Which of these 9 films that contain silicon has a work function of 4.659 eV, within 0.010 eV? We calculate the work function for one candidate at a time, using PBE in VASP 6.6.1. The table below lists the mean nearest-neighbour distance for each candidate, taken from earlier calculations.

| candidate | crystal structure | film | mean nearest-neighbour distance (Å) |
|---|---|---|---|
| HfVSi4(010) | Amm2 | 3.6 Å | 2.4555 |
| Ni2SiGe(100) | P2_1 | 14.0 Å | 2.3601 |
| TiPtSi2(100) | Pmn2_1 | 8.1 Å | 2.5145 |
| PdRuSi4(11-20) | R-3m | 6.1 Å | 2.4208 |
| Pt2SiGe(010) | Pmc2_1 | 18.3 Å | 2.4300 |
| NiSi(001) | Pnma | 8.5 Å | 2.2841 |
| CoNiSi2(100) | Pmn2_1 | 4.7 Å | 2.2436 |
| ErNiRuSi2(100) | I-4m2 | 4.0 Å | 2.4113 |
| TiNiSi2(100) | Pmn2_1 | 3.8 Å | 2.3800 |

To choose well, we use what earlier results show for films that contain silicon, namely that a larger mean nearest-neighbour distance mostly comes with a smaller work function.

We begin with TiNiSi2(100), and the result is 4.516 eV.

To bring the value up, we go to a crystal with a smaller mean nearest-neighbour distance: NiSi(001), at 2.2841 Å. This gives 4.536 eV.

Since the result is too low, the next candidate should have a smaller mean nearest-neighbour distance. We take CoNiSi2(100) (2.2436 Å) and get 4.797 eV.

Here the search comes to an end without a hit. To see why, look at the range: based on what we have computed and the rule behind the search, the mean nearest-neighbour distance should sit between 2.2436 Å and 2.2841 Å. Every candidate still left lies outside it. Of the crystals we did compute, NiSi(001) came closest, with 4.536 eV.